Finding the biaxial strain in the (001) plane that gives Pd5Pt3 (Cmm2) a desired density

Suppose we need the density of Pd5Pt3 (Cmm2) to be 14.654 g/cm³, within 0.020 g/cm³. Calculations with MACE-MPA-0 in MACE tell us which biaxial strain in the (001) plane achieves this. Calculations are available only at the following settings: -1, 0, +1 and +2 %.

Starting at 0 %, the result is 15.004 g/cm³. The value so far is too high. Since stretching a crystal usually lowers its density, the next setting to try is +1 %, which gives 14.840 g/cm³. A straight line through the last two runs reaches the target at about +2.1 %. The nearest available setting is +2 %, which gives 14.662 g/cm³. The result lies within the tolerance of the target value, so no further runs are needed.